The question was which of 9 crystals that contain ruthenium had a net spin moment per atom of 0.356 μB, within 0.030 μB. The net spin moment per atom was calculated for one candidate at a time with rev-vdW-DF2 in VASP. Before these calculations, all structures had been relaxed with PBEsol. Earlier calculations had given the density of states near the Fermi level for each candidate, listed in the table below.

```
candidate,structure,DOS within 0.2 eV of the Fermi level (states/eV per atom)
Cr3RuAs4,P2/m,0.64
Co8PdRu,P2/m,1.31
La2AlRuO6,P4/mmm,0.34
Sr2ZrRuO6,I4/m,0.27
BaSrRu2O6,Imm2,0.51
AlCoCuRu,P4mm,1.21
NbCoAgRu,Pmmm,0.70
CoRuSi2,P2_1,0.63
CoNiPtRu,Pmmm,1.68
```

The search was guided by a trend seen earlier for crystals that contain ruthenium: where the density of states near the Fermi level was higher, the net spin moment per atom was mostly larger as well.

The calculation for La2AlRuO6, the starting candidate, gave 0.040 μB.

To raise the value, NbCoAgRu was calculated next, its density of states near the Fermi level being 0.70 states/eV per atom and thus higher. The result was 0.180 μB.

Drawing a straight line through the previous two results pointed to a density of states near the Fermi level of about 1.15 states/eV per atom. Among those left, AlCoCuRu (1.21 states/eV per atom) was closest. Its result was 0.372 μB.

As this crystal met the target of 0.356 μB, it was taken as the result of the search.